Here we're looking for the biaxial strain in the (0001) plane that gives Nb4VN5 (P-6m2) a volume per atom of 10.316 Å³, within 0.030 Å³. The calculations are done with PET-OMat-S in UPET. Keep in mind that the choices are -2, -1, 0, +1 and +2 %. We can't do a run at any other setting.

At +1 %, the result is 10.815 Å³.

We know that stretching a crystal usually gives it more volume. With the current value too high, the sensible next step is −1 %, and that gives 10.480 Å³.

From a straight line through the last two runs, the target should be around −2.0 %. We run at −2 %, the nearest available setting, and get 10.319 Å³.

This is close enough to 10.316 Å³, within the tolerance, so the search is done after three runs.